A target band gap among crystals of space group R32 that contain oxygen

The aim is to find, among 10 crystals of space group R32 that contain oxygen, a crystal whose band gap comes to 1.0 eV within 0.2 eV. The band gap of one candidate at a time is calculated with PBE in the unnamed plane-wave code.

Values of the formation energy for all candidates, taken from earlier calculations, appear in the following table.

```
candidate,formation energy (eV/atom)
CsBe2BO3F2,-2.8320
HfTi2PbO6,-2.4552
AlBiO3,-1.8403
PbGeO3,-1.1499
KBe2BO3F2,-2.8341
RbBe2BO3F2,-2.8340
NaBe2BO3F2,-2.7630
Sc4S3O3,-2.5119
SrTi2SnO6,-2.6664
YTlO3,-2.0418
```

For crystals of space group R32 that contain oxygen, earlier results show that the formation energy and the band gap mostly move in opposite directions, with a higher formation energy usually meaning a smaller band gap. This pattern guided which candidates were tried. For AlBiO3, the first crystal tried, the result is 1.3 eV. Since the value lies above the target, the search moves to a higher formation energy and takes PbGeO3 (-1.1499 eV/atom), which yields 1.0 eV. This crystal is therefore the one the search was looking for, found after two runs.